**Picking a crystal from the crystals of space group R3 by its band gap**

Goal: among 11 crystals of space group R3, one with a band gap of 2.371 eV, within 0.200 eV. I run PBEsol in Quantum ESPRESSO 7.5 on the candidates one after the other. Earlier calculations give the following mean nearest-neighbour distances for the candidates:

| candidate | mean nearest-neighbour distance (Å) |
|---|---|
| HfTiNi2O6 | 1.96 |
| KHgAs3O6 | 1.89 |
| Ru4Si3Ge | 2.39 |
| NaLiHfMoO6 | 1.98 |
| BaSr2Al3Si3H3 | 2.12 |
| MgZnSn2O6 | 2.04 |
| Al5BN6 | 1.76 |
| YAl2GaO6 | 1.93 |
| LiHf2BiO6 | 2.08 |
| CsLiBi2O6 | 2.17 |
| NaLiMoSnO6 | 1.98 |

Among crystals of space group R3, a larger mean nearest-neighbour distance has mostly gone with a smaller band gap in earlier results, so I let that guide the choice. I started with MgZnSn2O6 and got 1.971 eV. Too low. I moved to NaLiHfMoO6, whose mean nearest-neighbour distance is smaller (1.98 Å), and got 2.272 eV. This is within tolerance, so the search ends here after two runs.